Finding a crystal with a chosen change in volume per atom among cobalt-doped crystals that contain ruthenium

We have 12 cobalt-doped crystals that contain ruthenium. We want one with a change in volume per atom of -0.81 %, give or take 0.05 %. Each candidate is calculated in turn, using PBEsol in VASP 6.6.1. Earlier calculations give the distance to the site's neighbours of each candidate. They are listed below.

| candidate | crystal structure | defect | mean distance to neighbours (Å) |
|---|---|---|---|
| Al2CuRu | Cmme | Co-doped, cell of 32 atoms | 2.644 |
| Al4CuRu | I422 | Co-doped, cell of 24 atoms | 2.482 |
| IrRu5 | R32 | Co-doped, cell of 24 atoms | 2.635 |
| LaRu2P2 | I4/mmm | Co-doped, cell of 25 atoms | 2.255 |
| Ru | fcc | Co-doped, cell of 27 atoms | 2.645 |
| PtRu | R-3m | Co-doped, +1% biaxial strain in the (0001) plane, cell of 32 atoms | 2.722 |
| RuB2 | Pmmn | Co-doped, cell of 24 atoms | 2.116 |
| RuAs2 | Pnnm | Co-doped, cell of 24 atoms | 2.395 |
| TaRuSb | half-Heusler | Co-doped, cell of 24 atoms | 2.595 |
| RuSb2 | Pnnm | Co-doped, cell of 24 atoms | 2.584 |
| LaRu4P12 | Im-3 | Co-doped, cell of 34 atoms | 2.269 |
| Al4NiRu | R-3m | Co-doped, cell of 24 atoms | 2.430 |

For cobalt-doped crystals that contain ruthenium, past results show a trend. When the distance to the site's neighbours is larger, the change in volume per atom is mostly larger as well. We let this guide the search.

We start with Co-doped TaRuSb. The result is -1.24 %.

With the result below the target, the search moved to Co-doped Ru, whose distance to the site's neighbours is larger at 2.645 Å, and obtained -0.82 %.

We have found the crystal we were looking for. The search is over.